## Screening crystals that contain antimony by density

We search 11 crystals that contain antimony for a density of 6.509 g/cm³, within 0.100 g/cm³. Candidates are calculated one by one with PBE in SIESTA. The candidates and their known mean atomic mass are as follows.

| candidate | structure | mean atomic mass (u) |
|---|---|---|
| AlGaSbP | P3m1 | 62 |
| AlIn2Sb3 | P3m1 | 104 |
| TaSbSe5 | I4mm | 100 |
| BaSrBi2Sb2 | Cm | 148 |
| In4SbAs2P | Pmm2 | 95 |
| AlSbAsP | Pmm2 | 64 |
| GaIn2Sb2As | Imm2 | 103 |
| KNa2Au3Sb2 | R3m | 115 |
| La2Au3Sb | Pmm2 | 165 |
| In5Sb2P3 | Cm | 91 |
| CdSb | Pbca | 117 |

Earlier results for crystals that contain antimony link the two properties: a higher mean atomic mass usually means a higher density. We use this to choose. We start with CdSb, which gives 6.397 g/cm³. That is too low. So we take a crystal with a higher mean atomic mass: BaSrBi2Sb2, at 148 u. It gives 6.543 g/cm³. The target was 6.509 g/cm³, and this crystal meets it. We stop after two runs.